Which of these 13 crystals that contain zinc has a formation energy of −0.52 eV/atom, within 0.10 eV/atom? To find out, we calculate the formation energy candidate by candidate, with PBEsol in VASP 6.6.1.

Before starting, it helps to recall the mean nearest-neighbour distance of the candidates, known from earlier calculations:

```
candidate,mean nearest-neighbour distance (Å)
Zn2Ni5Cu (I4/mmm),2.4878
Mg5ZnSeS5 (P2),2.4112
Mg3Ti2ZnSi2O12 (P1),1.7773
Zn2CuAuSi2 (F222),2.4898
Zn2Cd2TeS3 (P3m1),2.4400
Zn2CdTeS2 (P3m1),2.4301
Zn4CdO5 (Cm),1.9915
ZnIn2SnO6 (R3),2.0579
CaZnF4 (Cmmm),2.0662
Mn3Zn5Ag2 (P4/mmm),2.6332
MgZnMo2O8 (P2),1.8579
ZnNiTe2 (R3m),2.4946
Zn3Pt3Sn2 (R3m),2.5866
```

In earlier results for crystals that contain zinc, crystals whose mean nearest-neighbour distance is larger mostly have a formation energy that is higher. This gives us a reasonable order in which to try the candidates. Our starting candidate is Mn3Zn5Ag2. Its formation energy turns out to be 0.03 eV/atom. Since the value is too high, the next candidate should have a smaller mean nearest-neighbour distance. We take Zn2Ni5Cu, with 2.4878 Å, which gives −0.12 eV/atom. From a linear estimate based on the last two runs, the target should lie at a mean nearest-neighbour distance near 2.1001 Å. The closest candidate left is CaZnF4, with 2.0662 Å. Its result is −3.08 eV/atom. The last two results give a linear estimate. The target should lie at a mean nearest-neighbour distance of about 2.4308 Å. Among those left, Zn2CdTeS2 is closest at 2.4301 Å. It yields −0.55 eV/atom. That matches the target of −0.52 eV/atom, so this is the crystal we wanted, and the search is complete after four runs.